We seek the biaxial strain in the (11-20) plane at which the minimum direct gap of LaLuAl2O6 (P-3m1) reaches 4.350 eV within 0.004 eV, using calculations with r2SCAN in VASP 6.6.1. Computations were restricted to 0, +0.75, +1.5 and +2.25 %.

Starting at 0 %, the result is 4.360 eV.

The first run, at the limit of the available settings, gave too high a value. Only the settings on one side are left, and +0.75 % is tried next: 4.338 eV. No setting meets the tolerance. The target 4.350 eV lies between the results for the neighbouring settings 0 % and +0.75 %, and neither is close enough. The closest is 0 %, with 4.360 eV. Linear interpolation reaches the target at about +0.34 %.